The task was to identify which of 12 sheets that contain hafnium has a band gap of 0.941 eV within 0.040 eV. The band gap was computed successively for individual candidates with PBE in CP2K 2026.2.

Values of the mean nearest-neighbour distance from earlier calculations are collected for all candidates in the following table.

```
candidate,mean nearest-neighbour distance (Å)
ZrHfSeS5,2.38
Hf2SnSe6,2.67
Hf6Te5SeS6,2.64
Zr2HfSe6,2.69
HfSnSe2S2,2.59
Hf2BrN2Cl,2.35
Zr2Hf2Se5S3,2.61
Zr3HfSn4Se16,2.72
Hf3TaSe2S6,2.53
HfPtS4,2.46
HfReSe2S2,2.47
Hf2Te3Se,2.79
```

For sheets that contain hafnium, earlier results indicate that the band gap is mostly smaller where the mean nearest-neighbour distance is larger. The search made use of this relation.

The search started with Zr2Hf2Se5S3, whose band gap comes out as 0.681 eV.

With the value below the target, the search moved to Hf3TaSe2S6, a crystal with a smaller mean nearest-neighbour distance (2.53 Å), which gives 0.000 eV.

The value for Hf3TaSe2S6 departs further from the target, against the expected trend, so the mean nearest-neighbour distance evidently does not determine the outcome alone. Since the result is too low, Hf2BrN2Cl, whose mean nearest-neighbour distance is smaller at 2.35 Å, was calculated next, giving 2.198 eV.

A straight line through the two most recent results meets the target at a mean nearest-neighbour distance near 2.45 Å. The nearest remaining candidate, HfPtS4 with 2.46 Å, gives 0.936 eV.

With the tolerance met, this crystal is identified as the one sought.